### Looking through crystals that contain copper for a target density

Using MACE-MPA-0 in MACE, we search 10 crystals that contain copper for one with a density of 8.74 g/cm³, allowing a deviation of 0.20 g/cm³. Candidates are calculated one at a time.

The table below lists the mean atomic mass of each candidate, which is already known.

```
candidate          mean atomic mass (u)
Li6CuCl8 (Fm-3m)                  25.92
NiCu5 (P-3m1)                     62.74
CdCu2GeTe4 (I-4)                 102.82
CuPd2 (I4/mmm)                    92.13
Al4CuPt3 (R3)                     94.59
MnZnAlCu (P4mm)                   52.71
NiCuAg4Ge2 (Pmm2)                 87.37
CoCu3 (Cmcm)                      62.39
MgCu2O4 (I4_1/a)                  30.77
Cu3AsSe2S2 (Cmm2)                 60.95
```

For crystals that contain copper, a higher mean atomic mass has mostly gone together with a higher density in earlier results, and this helps us decide which candidate to try.

The first candidate is MgCu2O4, with a density of 5.08 g/cm³.

The value lies below the target. We therefore choose a crystal with a higher mean atomic mass, namely NiCu5 (62.74 u), which gives 8.82 g/cm³.

That is close enough to 8.74 g/cm³, and the search among the crystals is complete.